At what share of S replaced by Se does the lattice parameter a of ScS (rock salt) reach 5.157 Å, to within 0.002 Å? We answer this with PBEsol calculations in the unnamed code. Since calculations could be done at 0, 3.7, 6.25 and 12.5 % only, the question must be answered among these values.

A first calculation at 12.5 % yields 5.182 Å. The first run used a setting at the end of the available range, and its result was too high. Only settings on one side therefore remain, and the next to try is 6.25 %, which gives 5.164 Å. Drawing a straight line through the last two results, we expect the target near 3.8 %. We therefore run at 3.7 %, the closest available setting, and obtain 5.157 Å. The result is therefore acceptable and no further runs are needed.